The strain along [010] under uniaxial stress is sought at which the transverse strain of GdY3Cu2O8 (Amm2) comes to 0.415 %, within 0.040 %. The transverse strain is calculated with PBEsol in the unnamed plane-wave code. The admissible settings are -2, -1, +1 and +2 %, and no others.

First result, at -1 %, is 0.216 %. The value is too low. Given that a crystal that is stretched in one direction usually shrinks across it, the appropriate next setting is -2 %. The run with -2 % gives 0.441 %. The target is 0.415 %, and this result is within the tolerance. Total: two runs.